Tuning the minimum direct gap of NaAuC2N2 (R-3) by pressure

At which pressure does the minimum direct gap of NaAuC2N2 (R-3) come to 1.037 eV, within 0.060 eV? Calculations with r2SCAN+rVV10 in VASP are used to answer this. Results can be obtained for 0, 2.5, 5, 7.5 and 10 GPa, and for no setting in between or beyond.

The search begins at 0 GPa, which gives 1.526 eV. The first run used the setting at one end of the range. Its value was too high. Only settings on one side are left, so 5 GPa is next. It gives 0.710 eV. From a straight line through the two latest points, the target lies at about 3.0 GPa. At 2.5 GPa, the nearest setting, the result is 1.037 eV. This meets the target within the tolerance. The search ends after three runs.